The question is which of 13 crystals that contain molybdenum has a Debye temperature of 757.96 K, within 20.00 K. The Debye temperature is calculated for one candidate at a time with PET-MAD-S 1.6 in UPET 0.3.1.

Already known for all candidates, the mean atomic mass is listed below.

```
candidate           mean atomic mass (u)
ZrWMo2N4 (P2/m)                     65.4
MoSn3S8 (R-3m)                      59.0
WMo2N3 (P-6m2)                      69.6
WMoC (I-4m2)                        97.3
Hf3MoC4 (R-3m)                      84.9
Ta2Mo2CN (P2/m)                     96.6
MoP (I4_1md)                        63.5
NbPtMo2 (P4_2/mmc)                 120.0
Ta2W2Mo (Fmm2)                     165.1
TaWMo2As4 (Pmm2)                   107.0
TiVMoSi6 (P2)                       40.4
ZrTi2MoC4 (P2/m)                    41.4
TaPtMo2 (P4_2/mmc)                 142.0
```

Guiding the choice is a trend seen in earlier results for crystals that contain molybdenum, where a higher mean atomic mass mostly goes with a lower Debye temperature. Starting with Ta2W2Mo, the calculation gives 292.85 K. The value lies below the target, so the search turns to a lower mean atomic mass and takes MoP, at 63.5 u. This gives 529.29 K. Too low. Next comes TiVMoSi6, whose mean atomic mass is lower, at 40.4 u, and its result is 748.84 K. Its value matches the target of 757.96 K within the tolerance, so the search ends here.